At which biaxial strain in the (0001) plane does the density of Na2TiMoO6 (R3) reach 4.31 g/cm³, within 0.02 g/cm³? We answer this with calculations using PBEsol in VASP. The runs are limited to -3, -1.5, 0, +1.5 and +3 %.

The first setting tried is +3 %. It yields 4.04 g/cm³. The last result was too low. The next step follows from the fact that stretching a crystal usually lowers its density. We therefore try +1.5 %. The run gives 4.13 g/cm³. A linear estimate from the last two runs points to about -1.5 %. We take the nearest setting, -1.5 %. The result is 4.31 g/cm³. The value lies within the tolerance. We stop after three runs.